Search for the biaxial strain in its plane that gives WSeS (single layer) the wanted effective electron mass

Calculations with GFN1-xTB (tblite 0.8.0) were used to establish which biaxial strain in its plane brings the effective electron mass of WSeS (single layer) to 0.400 mₑ, with a tolerance of 0.005 mₑ. Runs are restricted to -2, 0, +1 and +2 %.

A value of 0.433 mₑ is obtained in the first run, at 0 %. To see which way to move from a value that is too high, the setting is changed to +2 %, where the result is 0.397 mₑ. With this value inside the tolerance, the search is complete. To obtain 0.400 mₑ exactly, interpolation between the runs suggests a setting of about +1.83 %.